## The band gap as a selection criterion for crystals of space group R-3m

This experiment searches 9 crystals of space group R-3m for a band gap of 5.009 eV, allowing 0.200 eV either way. Each candidate is calculated separately with PBE+D3(BJ), using CP2K 2026.2. Lattice and atomic positions were taken from an earlier relaxation carried out with PBEsol. Known values of the mean atomic mass for the candidates are as follows.

```
candidate,mean atomic mass (u)
KLiSb2F12,32
CsLaS2,84
Tl4C3,122
Al4C3,21
NaLiSb2F12,31
NaAg4P2,74
La2CF,77
Zn2SeS,60
LiAgSb2F12,37
```

A guide for the search comes from earlier results for crystals of space group R-3m. Within this group, a higher mean atomic mass mostly goes with a smaller band gap. The first run is for LiAgSb2F12 and gives 1.862 eV. The value is too low. We move to a lower mean atomic mass and take NaLiSb2F12 (31 u), which gives 4.975 eV. This value satisfies the tolerance, and the search among the crystals stops with this one.